Reaching a target band gap in Sr2MgNb2PbO9 (P-3m1) by varying the pressure

Goal: a band gap of 2.96 eV for Sr2MgNb2PbO9 (P-3m1), within 0.01 eV, by choosing the pressure. Method: PBE, run in VASP. Runs are available only at 0, 5, 10, 15 and 20 GPa.

The search starts at 0 GPa, which gives 2.91 eV.

The search starts at the edge of the range of settings. That first value is already too low. So every remaining candidate lies on one side. Next comes 5 GPa. The result is 2.96 eV.

That result is close enough to the target of 2.96 eV. The search stops here.